**Finding the biaxial strain in the (10-10) plane that gives AlNiCu (P3m1) its wanted volume per atom**

Calculations with PBE in SIESTA 5.4.2 tell us at which biaxial strain in the (10-10) plane the volume per atom of AlNiCu (P3m1) equals 12.839 Å³ within 0.020 Å³. The available runs use 0, +1.2, +2.4 and +3.6 %, and nothing lies in between.

At +1.2 %, the first calculation yields 12.690 Å³. So far the value is too low. We know that stretching a crystal usually gives it more volume. This points to +3.6 % as the next setting, and it yields 12.983 Å³. From a straight line through the last two points, the target lies at about +2.4 %. The nearest setting, +2.4 %, gives 12.841 Å³. With this value inside the tolerance, no further run is needed.